A search of films with (11-20) faces that contain titanium for a specified surface energy

Using PET-OMAD-S in UPET 0.3.1, we compute the surface energy of 12 films with (11-20) faces that contain titanium one by one until a candidate reaches 1.99 J/m² within 0.07 J/m². For each candidate, the mean nearest-neighbour distance is known from earlier calculations, as the following table shows.

```
candidate,crystal structure,film,mean nearest-neighbour distance (Å)
ZrTiC2(11-20),R-3m,8.0 Å,2.1289
Hf2Ti2C3N(11-20),R-3m,6.3 Å,2.0371
TiCrC2(11-20),R-3m,7.3 Å,1.9639
MgTiAu2Ge2(11-20),R3m,8.6 Å,2.6011
Ti4C3N(11-20),R-3m,4.5 Å,2.0762
Ti2PN(11-20),R-3m,4.8 Å,2.1627
HfTi2(11-20),P-6m2,4.7 Å,2.7093
Ti2CN(11-20),R-3m,7.6 Å,2.0307
HfTiCN(11-20),R3m,4.7 Å,2.1129
TiAl(11-20),WC type,8.6 Å,2.6868
Ti(11-20),hcp,10.3 Å,2.7708
Ti4HgPbC2(11-20),P-6m2,7.8 Å,2.2652
```

The choice of candidates follows a trend seen in earlier results for films with (11-20) faces that contain titanium. In these, a larger mean nearest-neighbour distance usually comes with a lower surface energy. ZrTiC2(11-20) comes first, with a calculated surface energy of 3.51 J/m². Since the result is too high, the next candidate has a larger mean nearest-neighbour distance. TiAl(11-20) (2.6868 Å) gives 1.66 J/m². From a straight line through the two most recent results, the target corresponds to a mean nearest-neighbour distance of about 2.5873 Å. The closest remaining crystal is MgTiAu2Ge2(11-20) (2.6011 Å), with a result of 1.25 J/m². MgTiAu2Ge2(11-20) departs from the expected trend and moves the value away from the target. Other factors than the mean nearest-neighbour distance play a role, and the search continues. To bring the value up, we move to Ti4HgPbC2(11-20), which has a smaller mean nearest-neighbour distance (2.2652 Å). Its result is 2.06 J/m². Ti4HgPbC2(11-20) meets the target with 2.06 J/m², after four runs.